Here we search for the biaxial strain in the (001) plane at which the density of Ta3NbC2 (C2/m) equals 13.361 g/cm³ to within 0.040 g/cm³, using PBEsol in VASP 6.6.1. We can only run the calculation at -1.5, 0, +1.5 and +3 %.

To begin with, we calculate at +3 % and get 12.848 g/cm³. So far the result is too low. We know that stretching a crystal usually lowers its density, and that points the search toward +1.5 %. The run with +1.5 % gave 13.102 g/cm³. From a straight line through the two latest points, the target should lie near 0.0 %. At 0 %, the nearest available setting, we get 13.355 g/cm³. This meets the target of 13.361 g/cm³ within the tolerance, so no further runs are needed.